Crystals of four elements: selection of a candidate by minimum direct gap

This search examines 9 crystals of four elements for a minimum direct gap of 1.403 eV, with a tolerance of 0.090 eV. Each candidate is calculated individually with PBE+D3, using SIESTA. All structures were first relaxed using PBE, and the present calculations were performed on these relaxed structures.

For all candidates, the mean atomic mass is available in advance, as shown below.

| candidate | mean atomic mass (u) |
|---|---|
| NaLaSn2O6 (P4/mmm) | 49.5 |
| Zn4CdSe4S (Imm2) | 72.2 |
| Si4GeSnN8 (Pm) | 29.7 |
| LiLaSn2O6 (P4/mmm) | 47.9 |
| MgZn2CdO4 (R3m) | 41.4 |
| NaLaSeO (R3m) | 64.2 |
| LuAl2GaO6 (R3) | 39.5 |
| KLaSn2O6 (P4/mmm) | 51.1 |
| ZnCdHgS3 (Cm) | 79.1 |

For crystals of four elements, earlier results indicate that the minimum direct gap is mostly smaller where the mean atomic mass is higher. This trend is used to choose the next candidate.

The first calculation, for NaLaSn2O6, gives 1.643 eV.

As the result exceeds the target, the next candidate should have a higher mean atomic mass. KLaSn2O6, at 51.1 u, is chosen and yields 1.438 eV.

This result matches the target within the tolerance, so the crystal is the one being looked for. The search required two runs.